For CdAg (CsCl type), the pressure is sought at which the Fermi velocity amounts to 14.70 ×10⁵ m/s, with a tolerance of 0.01 ×10⁵ m/s. Calculations with WC in GPAW serve to find it. The settings open to calculation are restricted to 0, 1.5, 3 and 6 GPa.

A value of 14.59 ×10⁵ m/s results from the first run, at 0 GPa.

A value that is too low was obtained in the first run, which used the end point of the range of settings. The remaining settings all lie on one side of it, and 3 GPa is taken next. It gives 14.70 ×10⁵ m/s. With this result the target of 14.70 ×10⁵ m/s is reached within the tolerance, and the search is ended.